We want to find, among 11 crystals that contain zinc, one with a band gap of 2.83 eV, give or take 0.10 eV. I calculate the band gap with WC in FLEUR for one candidate after the other. The crystal structures were relaxed beforehand with a different method, PBEsol. Below, each candidate is listed with its mean atomic mass, which was known beforehand.

\begin{tabular}{lr}
\hline
candidate & mean atomic mass (u) \\
\hline
Mg5ZnO6 (Cmmm) & 23.57 \\
ZnPt (P2\_13) & 130.23 \\
ZnCu (R-3m) & 64.46 \\
Mg2ZnCdO4 (Pm) & 36.30 \\
HfZnO3 (R-3) & 58.37 \\
MnZn (CsCl type) & 60.16 \\
KZnBi (P4/nmm) & 104.49 \\
MgZn5O6 (R3) & 37.27 \\
MgZnCd2Te4 (P-4m2) & 103.11 \\
CaZn5O6 (R3) & 38.58 \\
ZnFeCo2 (Heusler) & 59.77 \\
\hline
\end{tabular}

What helps here is that, for crystals that contain zinc, earlier results show a higher mean atomic mass mostly going with a smaller band gap. I picked candidates on that basis.

I started with KZnBi, which gave 0.00 eV. That is too low, so the next candidate has a lower mean atomic mass: Mg2ZnCdO4, with 36.30 u. It gave 1.42 eV. The value is too low, so the next choice was Mg5ZnO6, whose mean atomic mass is lower at 23.57 u. It came out at 2.78 eV. Since that is close enough to 2.83 eV, this crystal is the one the search was meant to find, and the search ends after three runs.